Finding a chosen maximum zone-centre phonon frequency without LO shift among crystals of space group I4mm

Which of these 12 crystals of space group I4mm has a maximum zone-centre phonon frequency without LO shift of 162 cm⁻¹, within 30 cm⁻¹? The maximum zone-centre phonon frequency without LO shift is calculated with r2SCAN in the unnamed plane-wave code, one candidate at a time.

The mean atomic mass of each candidate is already known and listed below.

```
candidate	mean atomic mass (u)
TaSbO5	54.7
In4BiSb3	129.2
SrAgGe3	82.7
WSiGe	94.9
SrCuGe3	73.8
HfTiSn2O6	56.0
HfTi2C2N	52.0
ScIrSi3	64.3
HfTiGe2O6	46.8
LaAl3Hg	84.1
WSnO5	54.6
HfTiPb2O6	73.7
```

As a guide, earlier results show that crystals of space group I4mm with a higher mean atomic mass mostly have a lower maximum zone-centre phonon frequency without LO shift.

The search starts with SrCuGe3, which gives 219 cm⁻¹. That is too high, so the next candidate has a higher mean atomic mass: SrAgGe3, with 82.7 u. It gives 207 cm⁻¹. Too high. Moving to a higher mean atomic mass, the next choice is LaAl3Hg (84.1 u), which yields 343 cm⁻¹. With LaAl3Hg, the result went the wrong way. The mean atomic mass alone does not decide the outcome, and the search carries on. To bring the value down, a crystal with a higher mean atomic mass is needed. WSiGe, with a mean atomic mass of 94.9 u, gives 374 cm⁻¹. This does not follow the rule of thumb: WSiGe moves away from the target. Other factors besides the mean atomic mass play a part, so more candidates are tried. Since the result is above the target, a crystal with a higher mean atomic mass comes next. In4BiSb3, at 129.2 u, gives 157 cm⁻¹. That matches 162 cm⁻¹ within the tolerance, so this crystal is the one sought, found after five runs.